Tuning the change in volume per atom of Ag (bcc) by pressure

Here the pressure is varied until the calculated change in volume per atom of Ag (bcc) lies within 0.30 % of −6.21 %. All runs use r2SCAN in GPAW. No runs can be made between the listed settings, which are 2.5, 5, 7.5 and 10 GPa.

The first run, at 10 GPa, gives −7.60 %.

With the starting setting at the edge of what is available and its result below the target, the search can only proceed in one direction. It moves to 7.5 GPa, where the calculation returns −6.03 %. The value is close enough to the target, and the workflow ends the search at this point.